# Selecting from crystals of four elements by maximum zone-centre phonon frequency without LO shift

The question here is which of 12 crystals of four elements has a maximum zone-centre phonon frequency without LO shift of 290.98 cm⁻¹, within 20.00 cm⁻¹. The maximum zone-centre phonon frequency without LO shift is calculated one candidate at a time with PBE in the unnamed plane-wave code. The table below gives the volume per atom of the candidates, as obtained in earlier calculations.

```json
[
  {"candidate": "Zr2HfSiO8", "structure": "Pmm2", "volume per atom (Å³)": 11.00},
  {"candidate": "Li2CdSiSe4", "structure": "I-4", "volume per atom (Å³)": 24.90},
  {"candidate": "Hf2Ge2PI", "structure": "P4mm", "volume per atom (Å³)": 20.67},
  {"candidate": "La2SbClF2", "structure": "P4mm", "volume per atom (Å³)": 22.61},
  {"candidate": "GePb3TeSe3", "structure": "Cm", "volume per atom (Å³)": 30.94},
  {"candidate": "Tl3AsSe2S", "structure": "Cm", "volume per atom (Å³)": 31.11},
  {"candidate": "CsGaBrF2", "structure": "Imm2", "volume per atom (Å³)": 30.42},
  {"candidate": "Sr3BAsO3", "structure": "P6_3/mmc", "volume per atom (Å³)": 20.03},
  {"candidate": "CsLiTa2O6", "structure": "Fm-3m", "volume per atom (Å³)": 13.34},
  {"candidate": "InBiTeS2", "structure": "Imm2", "volume per atom (Å³)": 39.25},
  {"candidate": "Ca2ZrHfO6", "structure": "P4/mmm", "volume per atom (Å³)": 14.04},
  {"candidate": "La2NiSnO6", "structure": "P2_1/c", "volume per atom (Å³)": 13.27}
]
```

In earlier results for crystals of four elements, crystals with a larger volume per atom were mostly found to have a lower maximum zone-centre phonon frequency without LO shift. This is taken into account when selecting the next candidate.

We start with CsGaBrF2, which gives 581.25 cm⁻¹.

The result lies above the target. We therefore move to a larger volume per atom and calculate InBiTeS2 (39.25 Å³), which yields 299.40 cm⁻¹.

The search is complete after two runs, with this crystal as the result.